**Tuning the volume per atom of LaIrGe3 (I4mm) by biaxial strain in the (001) plane**

For LaIrGe3 (I4mm), the biaxial strain in the (001) plane is sought at which the volume per atom equals 19.783 Å³ to within 0.030 Å³. The runs are done with PBEsol in GPAW 26.7.0. Runs are available only at -1, 0, +1 and +2 %.

The first run, at 0 %, gives 19.585 Å³. It is known that stretching a crystal usually gives it more volume. The value so far being too low, +1 % was chosen next and gave 19.797 Å³. The target of 19.783 Å³ is met within the tolerance, and the search is complete.